This entry documents a search for the strain along [1-100] under uniaxial stress at which La2SeCl2F2 (R-3m) attains a maximum zone-centre phonon frequency without LO shift of 344 cm⁻¹ (tolerance 1 cm⁻¹), using r2SCAN+D3(BJ) in the unnamed code. Calculations are available only at the following settings: -2.4, -1.2, 0, +1.2 and +2.4 %.

A first calculation at 0 % gives 323 cm⁻¹. The value is lower than required. A second run, at +1.2 %, is needed to see which way it changes, and it gives 321 cm⁻¹.

The last step went the wrong way. A run on the other side, at -1.2 %, gives 333 cm⁻¹. A straight line through the last two runs reaches the target at about -3.4 %. The nearest available setting is -2.4 %, which gives 344 cm⁻¹. The search therefore ends, having required four runs in total.